This search seeks the strain along [010] under uniaxial stress for which the band gap of Zn2As3I (C2/c) equals 1.59 eV within 0.01 eV. All runs are GLLB-SC calculations in GPAW. The geometries used here come from an earlier relaxation with PBE. Only the settings -1.5, -0.75, 0, +0.75 and +1.5 % are available for calculation.

Starting at 0 %, the result is 1.57 eV.
The result is below the target. A second run at -1.5 % is needed to find the direction. It gives 1.62 eV.
A linear estimate from the last two runs places the target near -0.60 %. The run at -0.75 %, the nearest available setting, gives 1.59 eV.
This is within the tolerance. The search is complete.